In this search, the setting that changes is the biaxial strain in the (0001) plane, and the goal is a volume per atom of 22.579 Å³ for In2Au3 (P-3m1), within 0.040 Å³. All runs use PBE in the unnamed plane-wave code. The calculations can only be carried out at a fixed set of settings, namely -1, 0, +1 and +2 %.

At −1 %, the starting point, the result is 21.742 Å³. With the current result too low, physics offers a clear hint: stretching a crystal usually gives it more volume. Following that hint, the search moves to 0 %, which gives 22.001 Å³. The last two points, joined by a straight line, suggest about +2.2 %. So the next run is at +2 %, the nearest setting, with a result of 22.586 Å³. This result is within the tolerance, which brings the search to an end.